Target: an elastic constant C12 of 129 GPa, within 4 GPa, among 10 crystals that contain scandium. Method: SevenNet-l3i5 in SevenNet 0.13.0, one candidate per run. Before the search starts, the formation energy of the candidates is already available from earlier calculations. The values are collected here.

```
candidate,structure,formation energy (eV/atom)
ScGaN2,P4/mmm,-0.9619
Eu2Sc2As2C,P-6m2,-0.6620
Sc2GaN3,I4/mmm,-1.3016
MgScGaO4,R3m,-2.6837
LaScIn6,P4/mmm,-0.4191
YSc2AlN4,I4/mmm,-1.5654
ScGa2InO6,R3,-2.1552
Sc2GeTe2Se2,R-3m,-0.6163
MgSc4ZnO8,F-43m,-3.0945
Sc5AlN6,P31m,-1.6965
```

Among crystals that contain scandium, a higher formation energy has mostly gone together with a lower elastic constant C12 in earlier results. The search uses this as a guide.

1. Candidate 1 is Sc2GaN3, giving 85 GPa.
2. Since the value is too low, the next crystal should have a lower formation energy. The choice is ScGa2InO6, at -2.1552 eV/atom, and it yields 148 GPa.
3. Assuming a linear relation through the last two results, the target corresponds to a formation energy of about -1.8978 eV/atom. The remaining candidate closest to this is Sc5AlN6, with a formation energy of -1.6965 eV/atom, and it yields 145 GPa.
4. Because the last result exceeds the target, YSc2AlN4 is taken next for its higher formation energy of -1.5654 eV/atom. Its result is 93 GPa.

The search ends here without a match. From the results so far and the rule that guided the search, the wanted crystal should have a formation energy between -1.6965 eV/atom and -1.5654 eV/atom, but none of the untried candidates falls in that range. The closest result was that of Sc5AlN6, with 145 GPa.